# A screen of crystals of space group R3m for a chosen elastic constant C11

The question was which of 9 crystals of space group R3m had an elastic constant C11 of 66.76 GPa, within 8.00 GPa. We calculated the elastic constant C11 one candidate at a time, with PET-MAD-S 1.6 in UPET 0.3.1. Earlier calculations gave the volume per atom of each candidate. The table lists them.

```
candidate    volume per atom (Å³)
HfNb2V2N5                   10.18
AlB4As5                     15.35
BaSnNCl                     25.38
LiBiTe2                     38.01
Al2GaIn2As5                 25.06
Al7Sb6As                    28.57
Ge4Sn7C3                    22.87
LiCuBrF                     17.66
Al7Sb5As2                   27.60
```

Among crystals of space group R3m, a larger volume per atom had mostly gone with a lower elastic constant C11 in earlier results. We used this to choose. The search began with AlB4As5, which gave 224.73 GPa. The result was above the target. We chose Al7Sb6As, whose volume per atom was larger at 28.57 Å³. It gave 94.94 GPa. Above the target. A crystal with a larger volume per atom was needed. We took LiBiTe2 (38.01 Å³), which gave 24.99 GPa. The target window for volume per atom was set at 28.57 Å³ to 38.01 Å³. It followed from the earlier results and the rule that guided the search. No candidate left untried had a volume per atom inside it. The nearest value was Al7Sb6As's, 94.94 GPa. The search ended there.